We sought, among 9 crystals of space group R3m, one with a minimum optical phonon frequency of 38.47 cm⁻¹, within 3.00 cm⁻¹. The minimum optical phonon frequency was calculated for one candidate at a time, using PBEsol in the unnamed code.

For each candidate, the table below lists the bulk modulus from earlier calculations.

```
candidate    bulk modulus (GPa)
AlIn4P5                    70.2
ZnCd4Te3Se2                46.4
Ga5SbAsP3                  71.2
Al5SbAsP3                  74.5
B5SbAsP3                  144.4
AlGa4As2P3                 78.8
TiSiC2                    189.6
MgZnO2                    131.2
AlInP2                     75.8
```

For crystals of space group R3m, earlier results indicate that the minimum optical phonon frequency is mostly higher where the bulk modulus is higher. This served as a guide in the search.

Starting with MgZnO2, we obtain a minimum optical phonon frequency of 115.71 cm⁻¹.

With the value above the target, we turned to ZnCd4Te3Se2, whose bulk modulus is lower at 46.4 GPa, giving 21.86 cm⁻¹.

Following the linear estimate of about 61.4 GPa for the bulk modulus, the next candidate was AlIn4P5 (70.2 GPa), which yields 39.42 cm⁻¹.

Accordingly, this is the crystal being sought, found after three runs.